Crystals that contain lanthanum: selection by formation energy

The aim is to find, among 10 crystals that contain lanthanum, one with a formation energy of -1.63 eV/atom to within 0.10 eV/atom. Candidates are calculated one after another using PBEsol in VASP. The following table lists the mean nearest-neighbour distance of each candidate, known from earlier calculations.

| candidate | structure | mean nearest-neighbour distance (Å) |
|---|---|---|
| La2AlGaO6 | P4/mmm | 2.049 |
| KLaRu2O6 | P4/mmm | 2.091 |
| KLaHfSnO6 | P4/mmm | 2.188 |
| La2HfTiO7 | Imma | 2.081 |
| LaY2AlO6 | Pmn2_1 | 1.987 |
| La3AgSiS7 | P6_3 | 2.415 |
| NaLaSO | P4/nmm | 2.544 |
| NaLaMg4P4 | P2/m | 2.640 |
| La6AlInN2 | Fm-3m | 2.732 |
| LaMg2Te3F | P-6m2 | 2.797 |

Guided by earlier results for crystals that contain lanthanum, in which a larger mean nearest-neighbour distance mostly came with a higher formation energy, the search picks its candidates accordingly.

First in line is NaLaMg4P4. Its calculated formation energy is -0.85 eV/atom. The value is above the target. Moving to a smaller mean nearest-neighbour distance, the search turns to La3AgSiS7 (2.415 Å), which gives -1.66 eV/atom. Since its value falls within the tolerance, this crystal is the one sought.